# Data on films with (110) faces: selection by ionisation energy

Which of 9 films with (110) faces has an ionisation energy of 4.23 eV, within 0.08 eV? The ionisation energy is calculated for one candidate at a time, with PBEsol in GPAW 26.7.0. Relaxation of the crystal structures had been carried out with r2SCAN in advance.

Values of the band gap from earlier calculations are given below for all candidates.

| candidate | crystal structure | film | band gap (eV) |
|---|---|---|---|
| TiRhAs(110) | half-Heusler | 4.1 Å | 0.28 |
| CaC2(110) | I4/mmm | 13.5 Å | 1.38 |
| GaAs(110) | zinc blende | 18.4 Å | 0.87 |
| InSb(110) | zinc blende | 4.7 Å | 1.12 |
| BiAsSe(110) | Pnma | 5.2 Å | 1.00 |
| Li3ICl2(110) | I4/mmm | 8.2 Å | 5.00 |
| ZnSnSb2(110) | I-42d | 4.4 Å | 0.56 |
| LiCl(110) | rock salt | 14.3 Å | 5.21 |
| BeSiAs2(110) | I-42d | 15.1 Å | 0.43 |

In the earlier results for films with (110) faces, the ionisation energy was mostly higher for crystals whose band gap is larger. This trend guided the order in which candidates were examined.

1. The search begins with CaC2(110), which gives 4.98 eV.
2. A crystal with a smaller band gap is required, as the last value is too high. BeSiAs2(110), whose band gap is 0.43 eV, yields 5.08 eV.
3. For BeSiAs2(110), the value moves away from the target, which shows that the band gap is not the only factor. The search is continued nonetheless. With the result too high, TiRhAs(110) is taken next, as its band gap of 0.28 eV is smaller. It gives 4.26 eV.

The target 4.23 eV is thereby met, so this crystal was taken as the one looked for.